# Adjusting the density of states near the Fermi level of Nb3Sb (Pm-3n) by share of Nb replaced by Ta

For Nb3Sb (Pm-3n), the task is to locate the share of Nb replaced by Ta that gives a density of states near the Fermi level of 0.516 states/eV per atom, with a tolerance of 0.007 states/eV per atom. The runs are done with PBE in VASP 6.6.1. We cannot choose the setting freely, because runs are possible only at 0, 33.3, 66.7, 83.3 and 100 %.

A first calculation at 100 % yields 0.474 states/eV per atom. Since the first run, made at the end of the range, gave a value that was too low, every setting that could raise it lies on the same side. We take 83.3 % next and find 0.493 states/eV per atom. The linear estimate from the last two runs is about 63 %. The nearest available setting is 66.7 %, and there the value is 0.512 states/eV per atom. This agrees with the target within the tolerance, which concludes the search.